**Matching a target volume per atom within a set of crystals that contain chlorine**

This page tracks a search through 12 crystals that contain chlorine for a volume per atom of 27.79 Å³ within 0.80 Å³, with each candidate calculated separately in VASP 6.6.1 at the PBEsol level.

The following table lists the mean atomic mass of all candidates, which is already available.

```
candidate     structure  mean atomic mass (u)
NaLiMn2Cl6           R3                 35.25
MgCrPCl            Pmm2                 35.68
K4TaInCl12         R-3m                 48.75
K4TaAlCl12         R-3m                 43.87
Cu2ClF           P4/mmm                 45.38
PbBrCl             Cmmm                107.52
Rb2Au2ICl5           P1                 86.90
MgAg6Cl8          Fm-3m                 63.67
NaClO3            P2_13                 21.29
Cs4Sn3PbCl12      Im-3m                 76.02
Rb2InAgBr5Cl       I4mm                 82.86
Cs2InCuCl6        P-3m1                 65.69
```

Since earlier results for crystals that contain chlorine show that those with a higher mean atomic mass mostly have a larger volume per atom, we let the mean atomic mass guide which candidate comes next. A first calculation for Rb2InAgBr5Cl gives a volume per atom of 31.20 Å³. The target lies below this value. The next crystal should have a lower mean atomic mass, and Cs2InCuCl6, at 65.69 u, is chosen. Its result is 27.58 Å³. Since the result agrees with the target value, 27.79 Å³, within the tolerance, this is the crystal we wanted.